### Searching among crystals of four elements for a chosen effective electron mass

Among 12 crystals of four elements, I looked for one with an effective electron mass of 0.238 mₑ within 0.030 mₑ, calculating the effective electron mass with r2SCAN in VASP for one candidate at a time.

The band gap of every candidate is known from earlier calculations and is given in the following table.

| candidate | structure | band gap (eV) |
|---|---|---|
| MgZnTeSe | P3m1 | 1.0 |
| KHf2BiO6 | I-42m | 2.8 |
| NaHSeO4 | P2_1/c | 4.4 |
| Ca4BiSbO | Cmcm | 1.2 |
| Y2ScAlO6 | P-6m2 | 3.6 |
| SrAl2SnO6 | R32 | 1.2 |
| Al2CuAuSe4 | I-4 | 1.1 |
| Li6AsPO8 | P23 | 5.4 |
| ZrSi2GeO8 | C2/m | 3.6 |
| SiGeSn2O8 | P2_1 | 2.2 |
| Cs3Sn2PbI9 | P-3m1 | 0.8 |
| K2La2Si3O10 | I4/mmm | 3.3 |

Earlier results for crystals of four elements show that those with a larger band gap mostly have a larger effective electron mass. I used this trend to guide the choice of candidates.

The first candidate was KHf2BiO6, for which I obtained an effective electron mass of 0.459 mₑ. That is too high. Moving to a smaller band gap, I calculated SiGeSn2O8, whose band gap is 2.2 eV, and found 0.267 mₑ. This agrees with 0.238 mₑ within the tolerance, so no further candidates needed to be examined.